This section searches 14 crystals that contain phosphorus for an estimated Vickers hardness of 17.0 GPa, with a tolerance of 0.5 GPa. The estimated Vickers hardness is calculated for each candidate in turn, with PET-OMAD-S in UPET.

The following values of bulk modulus come from earlier calculations on the candidates.

```
candidate           bulk modulus (GPa)
AlGa2InP4 (P-42m)                 75.9
Al2In4Sb2AsP3 (Cm)                58.4
B4Sb2AsP (R3m)                   120.8
B5SbAs2P2 (R3m)                  135.5
Ga6AsP5 (Cm)                      75.5
Al4Sb3P (Amm2)                    56.9
Ga5AsP4 (I-4m2)                   75.1
Al2Ga4P3N3 (P3m1)                112.8
Ga3Sb2P (Imm2)                    56.4
AlIn4BP6 (P3m1)                   72.8
Ga2SbP (P3m1)                     60.8
GaB2PN2 (P3m1)                   202.9
In5As2P3 (R3m)                    60.1
GaIn4Sb3P2 (Cm)                   50.1
```

The choice is guided by a trend seen in earlier results for crystals that contain phosphorus: those with a higher bulk modulus mostly show a higher estimated Vickers hardness.

The calculation for Al2Ga4P3N3, the first candidate, gives 8.4 GPa.

Too low, so GaB2PN2 is tried next, with a higher bulk modulus of 202.9 GPa. Its result is 16.8 GPa.

With this result the target is met, and the search among the crystals is complete.